## Adjusting share of Sn replaced by In to reach a chosen lattice parameter a in SiGe3Sn2 (P3m1)

At which share of Sn replaced by In does the lattice parameter a of SiGe3Sn2 (P3m1) come to 4.0954 Å, within 0.0020 Å? Calculations with LDA, run in CP2K 2026.2, are used to settle this. Runs are possible only at the following settings: 0, 5.56, 12.5 and 25 %.

The initial run is made at 0 % and returns 4.1299 Å. With the starting setting at the edge of what is available and its result above the target, the search can only proceed in one direction. It moves to 5.56 %, where the calculation returns 4.1221 Å. From the last two points, a linear estimate places the target at roughly 24.6 %. The run at 25 %, the closest setting on offer, returns 4.0948 Å. This meets the target of 4.0954 Å: at 25 % the value is 4.0948 Å, after three runs in total.